The task is to find, among 13 crystals that contain rhodium, one whose Debye temperature equals 507.66 K within 9.00 K. Calculations with r2SCAN in the unnamed code are done one candidate at a time.

We begin with known results. Earlier calculations provide the mean nearest-neighbour distance of each candidate, as listed below.

```
candidate,mean nearest-neighbour distance (Å)
AgRhRu2 (P3m1),2.64
TaRhRu2 (P4/mmm),2.73
Cu2PtRh (I4/mmm),2.61
NaLuRhSb (F-43m),2.91
PtRhIr2 (P4mm),2.69
TiAl2Rh (P-6m2),2.61
TiAl2Rh (P4/mmm),2.75
TiMnRhGe (F-43m),2.57
NaLi2Lu3Rh3Sb3 (Imm2),2.82
TiTaAlRh (P4mm),2.74
AgRhIr2 (P3m1),2.69
Pt5Rh3 (I4/mmm),2.75
RhRu3 (P-6m2),2.63
```

For crystals that contain rhodium, earlier results indicate that the mean nearest-neighbour distance and the Debye temperature tend to move in opposite directions. This informs which candidate to try.

The starting candidate is NaLi2Lu3Rh3Sb3. The value obtained is 299.41 K. The result lies below the target. We therefore turn to a crystal with a smaller mean nearest-neighbour distance: Cu2PtRh, at 2.61 Å. Its value is 293.10 K. Against expectation, Cu2PtRh moved away from the target. The mean nearest-neighbour distance is a useful guide, but not a complete one. We proceed. Since the result lies below the target, the next candidate should have a smaller mean nearest-neighbour distance. The choice is TiMnRhGe (2.57 Å), giving 511.89 K. The search is complete after three runs. This is the crystal sought.